We looked for the strain along [11-20] under uniaxial stress at which the transverse strain of AlInS3 (P6_3/mmc) comes to 0.29 %, give or take 0.04 %. All runs were done with PBEsol in Quantum ESPRESSO. The available runs cover -1, -0.5, +0.5 and +1 %, and nothing in between or beyond.

We start at -1 %, which gives 0.37 %. The value so far is too high. Since a crystal that is stretched in one direction usually shrinks across it, the next setting to try is -0.5 %, which gives 0.19 %. The results for -1 % and -0.5 % bracket the target of 0.29 %, and there is no setting between them. Neither is within the tolerance, so the search stops without a match. The nearest result is 0.37 %, from -1 %. Connecting the two results by a straight line, the target is met at about -0.78 %.